Which of 14 crystals that contain chlorine has a mean nearest-neighbour distance of 2.4819 Å, within 0.0300 Å? The mean nearest-neighbour distance is calculated one candidate at a time with MACE-MPA-0 in MACE 0.3.16.

The candidates and their known mean atomic mass are listed here.

| candidate | mean atomic mass (u) |
|---|---|
| KPbCl3 (cubic perovskite) | 70.53 |
| CsInCl3 (cubic perovskite) | 70.82 |
| LiCrAsCl (P3m1) | 42.33 |
| CdHgAsCl (P3m1) | 105.84 |
| PbCl2 (fluorite) | 92.70 |
| Rb2HfCl6 (Fm-3m) | 62.46 |
| Tl3ICl2 (P-6m2) | 135.16 |
| Cs2Sr2Br3Cl3 (P-4m2) | 78.71 |
| Ag3BrCl2 (P-6m2) | 79.07 |
| SrPCl (I4mm) | 51.35 |
| Li2ICl (R-3m) | 44.06 |
| Y2PBrCl2 (Pmmm) | 59.93 |
| MgCl2 (rutile) | 31.74 |
| Sr2Hf2SiCl5 (Immm) | 73.76 |

For crystals that contain chlorine, a higher mean atomic mass mostly goes with a larger mean nearest-neighbour distance. The choice of candidate follows this.

1. The first candidate is Rb2HfCl6. Its mean nearest-neighbour distance comes out at 2.7347 Å.
2. To bring the value down, a crystal with a lower mean atomic mass is chosen. This is MgCl2 (31.74 u), which gives 2.5009 Å.

That is within the tolerance, so this crystal is the one sought. The search took two runs.